We want the biaxial strain in the (001) plane at which TaNbW2 (Pmmm) has a Fermi velocity of 6.842 ×10⁵ m/s, with a tolerance of 0.030 ×10⁵ m/s. Each run is a vdW-DF-cx calculation in SIESTA 5.4.2. For this question, the set of allowed settings is fixed: -1.5, 0, +1.5 and +3 %.

Run 1 is at −1.5 % and gives 7.382 ×10⁵ m/s. The result of the first run, made at the edge of the range of settings, was above the target. This leaves settings on one side only. Of these, +1.5 % is run next, with the result 6.761 ×10⁵ m/s. Between −1.5 % and +1.5 % the result passes the target. The run at 0 %, inside this range, gives 6.844 ×10⁵ m/s. The result meets the target of 6.842 ×10⁵ m/s within the tolerance. The search stops here. Interpolated between the runs, the setting that gives exactly 6.842 ×10⁵ m/s is about +0.04 %.